The task is set for GeTe (R3m). At which pressure does its lattice parameter c come to 10.821 Å, within 0.060 Å? Calculations with r2SCAN in GPAW are used to answer this. Available settings: 0, 1.5, 3, 4.5 and 6 GPa. No other settings can be run.

The search is started at 0 GPa. The result is 10.986 Å.

1.5 GPa is chosen next. The reason is that the current value is too high and pressure usually shortens the lattice parameters. The run at 1.5 GPa gives 10.683 Å.

No setting meets the tolerance. The target of 10.821 Å lies between the results of 0 GPa and 1.5 GPa, which are neighbours among the available settings. Neither result is close enough. The nearest is obtained with 1.5 GPa, at 10.683 Å. A straight line between the two results reaches the target at about 0.8 GPa.